Search for the biaxial strain in the (001) plane that gives Nb2MoO8 (Cmm2) a target mean nearest-neighbour distance

The biaxial strain in the (001) plane is to be found at which Nb2MoO8 (Cmm2) has a mean nearest-neighbour distance of 1.880 Å, within 0.002 Å. Calculations are done with PBEsol in VASP 6.6.1. Runs are restricted to the settings 0, +1, +2 and +3 %.

The first run is made at +2 %. Result: 1.870 Å.

So far the result is too low. It is known that stretching a crystal usually moves its atoms apart. The next setting was therefore +3 %, which gave 1.880 Å. With this, the target of 1.880 Å is matched within the tolerance. The search ends here.